The aim was to find the thickness of a film with (100) faces at which the mean nearest-neighbour distance of Hf4CuAg (C2/m) reached 2.836 Å, within 0.002 Å. Calculations with PET-MAD-S 1.6 in UPET 0.3.1 were used to answer this. Runs were possible only at the following settings: 5.7, 11.3, 17 and 22.7 Å.

Starting at 11.3 Å, the calculated value was 2.817 Å. Being too low, the first result alone did not indicate which way to move. A second run at 5.7 Å gave 2.807 Å. The previous step moved away from the target, so the search turned to 22.7 Å, on the other side. This gave 2.842 Å. Since the target fell between the values at 11.3 Å and 22.7 Å, 17 Å was chosen next. It gave 2.835 Å. The result lay close enough to the target of 2.836 Å, so the search stopped here.